Which of 11 gallium-doped crystals has a maximum gap near the Fermi level of 1.05 eV, within 0.10 eV? To find out, the maximum gap near the Fermi level is calculated for one candidate at a time with PBE in the unnamed plane-wave code.

Each candidate's distance to the site's neighbours is available from earlier calculations, and the table that follows sets these values side by side.

| candidate | crystal structure | defect | mean distance to neighbours (Å) |
|---|---|---|---|
| ZnSnO3 | C2/m | Ga-doped, cell of 30 atoms | 1.904 |
| Si3Sn | P-4m2 | Ga-doped, +1.6% biaxial strain in the (001) plane, cell of 32 atoms | 2.479 |
| Si2SnC3 | Cm | Ga-doped, cell of 24 atoms | 2.064 |
| SiS2 | – | Ga-doped, sheet, cell of 24 atoms | 2.308 |
| MgMnTe2 | P-4m2 | Ga-doped, cell of 32 atoms | 2.809 |
| Al2O3 | C2/m | Ga-doped, cell of 40 atoms | 1.854 |
| SiO2 | C2 | Ga-doped, cell of 24 atoms | 1.843 |
| Mg2ZnCdO4 | Amm2 | Ga-doped, cell of 32 atoms | 1.898 |
| Y2Ge2O7 | Fd-3m | Ga-doped, cell of 44 atoms | 2.007 |
| MgZnSe2 | R3m | Ga-doped, cell of 28 atoms | 2.619 |
| MgZn4O5 | R3m | Ga-doped, cell of 30 atoms | 1.910 |

Among gallium-doped crystals, a larger distance to the site's neighbours has mostly gone together with a smaller maximum gap near the Fermi level in earlier results, and the search uses this to decide which candidate to try.

The first candidate is Ga-doped Mg2ZnCdO4, and its maximum gap near the Fermi level comes out as 1.48 eV. That result is too high, so a crystal with a larger distance to the site's neighbours comes next: Ga-doped Y2Ge2O7, whose distance to the site's neighbours is 2.007 Å. It gives 3.09 eV. Ga-doped Y2Ge2O7 brings the value further from the target, contrary to the guide. The distance to the site's neighbours is therefore not all that counts, and the search continues. Because the last value is too high, the next candidate should have a larger distance to the site's neighbours. Ga-doped SiS2, at 2.308 Å, is chosen and yields 3.31 eV. With Ga-doped SiS2, the value moved away from the target rather than toward it. This shows that the distance to the site's neighbours is not the only factor, and the search goes on. Since the value lies above the target, we turn to a crystal with a larger distance to the site's neighbours, namely Ga-doped MgMnTe2 with 2.809 Å, and obtain 1.03 eV. Because this result meets the target of 1.05 eV within the tolerance, this crystal is the one the search was after.